The task is to find which of 11 crystals that contain aluminium has a longitudinal speed of sound of 7.2 km/s, within 0.1 km/s. The longitudinal speed of sound is calculated for one candidate at a time with rigid-ion Morse in LAMMPS. Known values of the mean atomic mass for all candidates are given in the following table.

```
candidate	structure	mean atomic mass (u)
MgZnAl4O8	Cm	23
ScZnAlO4	R3m	29
MgScZnAl3O8	R3m	25
LiAlCo2O4	C2/m	27
ScAlO3	R32	24
Sc3AlO6	R3	26
MgSc3ZnAlO8	R3m	27
AlFe3O6	R3	29
SrAl2SnO6	P4/mmm	36
ZrTiAl4O10	Amm2	25
BaZrAl2O6	P2_1/c	38
```

Earlier results show that longitudinal speeds of sound of crystals that contain aluminium mostly fall as their mean atomic masses rise. The choice of candidates follows this.

For AlFe3O6, the first candidate, the calculated longitudinal speed of sound is 8.7 km/s. The result exceeds the target. The next candidate has a higher mean atomic mass: BaZrAl2O6 (38 u), which gives 7.1 km/s. This meets the target of 7.2 km/s, so the search ends with this crystal after two runs.